We sought the pressure at which ZrH2 (I4/mmm) had a mean nearest-neighbour distance of 2.0457 Å, within 0.0030 Å, and answered the question with PBEsol in the unnamed code. No settings other than 0, 4, 8 and 16 GPa could be used for the runs.

Starting at 0 GPa, the calculation gave 2.0649 Å.

The current result was too high. As pressure usually brings the atoms closer together, the setting was moved to 4 GPa, where the value came out at 2.0473 Å. It fell within the tolerance, so the search stopped at this point.